# Crystals that contain sulfur and their transverse speeds of sound: finding the one we needed

Among 9 crystals that contain sulfur, we looked for a crystal whose transverse speed of sound came to 1.99 km/s, to within 0.02 km/s, running SevenNet-l3i5 in SevenNet for one candidate at a time.

Here is the volume per atom for each candidate, as known from earlier calculations.

| candidate | structure | volume per atom (Å³) |
|---|---|---|
| ZnPb3S4 | Pm-3m | 24.94 |
| La4Se3SO4 | Cm | 20.68 |
| Si2Te3S | C2 | 32.76 |
| CaIrS3 | Cmcm | 19.01 |
| AlW3MoS8 | R3m | 18.07 |
| BeCd2Se2S | I-4m2 | 24.20 |
| ZnCd5SeS5 | P2 | 25.67 |
| MgS2 | R-3m | 20.98 |
| GaCuHg2S4 | Ama2 | 22.77 |

Earlier work on crystals that contain sulfur had shown that a larger volume per atom mostly meant a lower transverse speed of sound, so we chose accordingly.

We started with CaIrS3, which gave 2.25 km/s. It was too high, so we went for a crystal with a larger volume per atom. That was BeCd2Se2S, at 24.20 Å³, and it came out at 1.99 km/s. This was the crystal we wanted, so we stopped there.